# Which strain along [001] under uniaxial stress gives Al2SiO5 (Pnma) the wanted minimum direct gap

This section looks for the strain along [001] under uniaxial stress at which the minimum direct gap of Al2SiO5 (Pnma) is 5.17 eV, within 0.01 eV. All runs use PBEsol in GPAW 26.7.0. The accessible settings are limited to -1, 0, +1 and +2 %, and no intermediate values can be run.

A first run at 0 % yields 5.21 eV.

Since the value is too high and a single run gives no direction, a second run follows at +1 %, giving 5.17 eV. Here the result falls within the tolerance, which concludes the search.